The question is which strain along [1-100] under uniaxial stress brings the volume per atom of Ge7Pb (P3m1) to 26.39 Å³, within 0.02 Å³. Each run uses GFN1-xTB in tblite. Available settings for runs: 0, +1.2, +2.4 and +3.6 %, and none in between.

The search starts at 0 % and gets 26.18 Å³. The current value is too low. As stretching a crystal usually gives it more volume, the search steps to +1.2 % and obtains 26.29 Å³. On a straight line through the last two points, the target lies at about +2.3 %. A run at the nearest setting, +2.4 %, gives 26.40 Å³. The result lies within tolerance, and the search is complete after three runs.